The question is which of 14 crystals of space group C2/m has a longitudinal speed of sound of 6.035 km/s, within 0.200 km/s. The longitudinal speed of sound is calculated with PET-OMat-S in UPET 0.3.1, one candidate after the other.

The table lists the mean atomic mass of each candidate. These values are already known.

```
candidate  mean atomic mass (u)
Sc4AlN5                      28
FeCo2Te4                     98
W5Mo3N8                      82
TaNb2C3                      67
VCo4Mo                       64
HfTaNb2N4                    75
Na2Cu2WO6                    41
SiSn                         73
In2WMoAs2                   110
ZrVCo4Si4                    49
V3Cr2N5                      33
Nb5C2N3                      53
HfV3O8                       38
Ca2HfPtO6                    55
```

The choice follows a trend seen in earlier results for crystals of space group C2/m. When the mean atomic mass is higher, the longitudinal speed of sound is mostly lower. First we calculate HfV3O8. The longitudinal speed of sound is 7.884 km/s. Too high. We pick a candidate with a higher mean atomic mass, VCo4Mo (64 u). The result is 5.986 km/s. The target is met by VCo4Mo, with 5.986 km/s, after two runs.